Using UPET with PET-OMAD-S+D3(BJ), a series of runs is made to locate the biaxial strain in the (001) plane at which the volume per atom of Al2GaInN4 (Cm) matches 11.56 Å³ to within 0.02 Å³. It should be borne in mind that the workflow permits runs at -1.6, -0.8, 0, +0.8 and +1.6 % alone.

The search begins at 0 %, where the value is 11.67 Å³. The value so far is too high. Since stretching a crystal usually gives it more volume, the next setting lies on the side this indicates, and -0.8 % gives 11.56 Å³. That lies within tolerance of the target of 11.56 Å³, and the search stops after two runs.